In6S7 (P2_1/m): finding the share of In replaced by Al that gives a chosen volume per atom

We seek the share of In replaced by Al at which the volume per atom of In6S7 (P2_1/m) comes to 20.773 Å³, within 0.200 Å³. Each run is a calculation with PBEsol in the unnamed plane-wave code. Only the settings 0, 25, 50, 75 and 100 % can be computed.

At 25 %, the calculation yields 21.440 Å³. The value exceeds the target. To learn the direction, we try 75 %, which gives 19.281 Å³.

A linear estimate from the last two runs puts the target near 40 %. We run at 50 %, the closest available setting, and obtain 20.902 Å³. The tolerance is satisfied. The search therefore ends.